For GaIn2As2P (Cm), the aim is a transverse strain of −0.263 %, within 0.030 %, and the quantity to be varied is the strain along [001] under uniaxial stress. The calculations were carried out at the PBEsol level in VASP 6.6.1. Calculations are, however, available only at -1, -0.5, +0.5 and +1 %, so the answer must be drawn from these settings alone.

The first run, at −0.5 %, gives 0.134 %. Because a crystal that is stretched in one direction usually shrinks across it, a value that is too high indicates which side of the range to explore. The next run, at +1 %, yields −0.266 %. The result lies within the tolerance, so no further runs are needed. An interpolation between the calculated points puts the exact value of −0.263 % at roughly +0.989 %.